The question for this entry: which of 13 crystals that contain phosphorus has a Young's modulus of 178 GPa, within 8 GPa? We calculate the Young's modulus with MACE-MPA-0 in MACE, one candidate at a time. Before starting, it helps to have the mean nearest-neighbour distance of each candidate at hand. These values come from earlier calculations:

| candidate | mean nearest-neighbour distance (Å) |
|---|---|
| B3AsP2 (Cm) | 1.99 |
| Ga3BiSbP (Cm) | 2.50 |
| Na4ZnAsP (R3m) | 2.65 |
| B4SbAsP2 (Cm) | 2.03 |
| Al6InSb5P2 (R3m) | 2.57 |
| InBAsP (I2_12_12_1) | 2.21 |
| Al5SbAs5P (Cm) | 2.46 |
| Al6Sb3AsP2 (P31m) | 2.47 |
| B3AsPN (Cm) | 1.76 |
| BaNi2AsP (P4mm) | 2.51 |
| Ga3SbP2 (P3m1) | 2.42 |
| Cs4Si2As3P (Cm) | 2.83 |
| Ga3CuP2S2 (P-4m2) | 2.35 |

Earlier results tell us that for crystals that contain phosphorus, the Young's modulus is mostly lower when the mean nearest-neighbour distance is larger. That guides the choice here. For Al6InSb5P2, the first candidate, the Young's modulus is 64 GPa. Too low. The next candidate is InBAsP, with a smaller mean nearest-neighbour distance of 2.21 Å, and it gives 61 GPa. This goes against our rule of thumb: InBAsP took us away from the target. So the mean nearest-neighbour distance is only a rough guide, and the search goes on. To bring the value up we choose a smaller mean nearest-neighbour distance: B3AsPN has 1.76 Å and gives 249 GPa. From the two latest results, a straight line gives a mean nearest-neighbour distance of roughly 1.93 Å. Among those left, B3AsP2 is nearest with 1.99 Å, and its result is 241 GPa. That is too high, so next we take a crystal with a larger mean nearest-neighbour distance: B4SbAsP2, whose mean nearest-neighbour distance is 2.03 Å. It gives 177 GPa. That meets the target of 178 GPa within the tolerance, and the search stops here.